**Finding the biaxial strain in the (001) plane for a set volume per atom in Ag2Te (P2_1/c)**

This entry finds the biaxial strain in the (001) plane at which the volume per atom of Ag2Te (P2_1/c) reaches 23.74 Å³, within 0.06 Å³. Calculations with PBE in VASP supply each value. Runs are possible at 0, +1.5, +3 and +4.5 % only.

Starting at 0 %, the calculation gives 23.45 Å³.

The value so far is too low. Since stretching a crystal usually gives it more volume, the search moves to +1.5 %, which gives 23.77 Å³. This meets the target: +1.5 % gives 23.77 Å³, after two runs.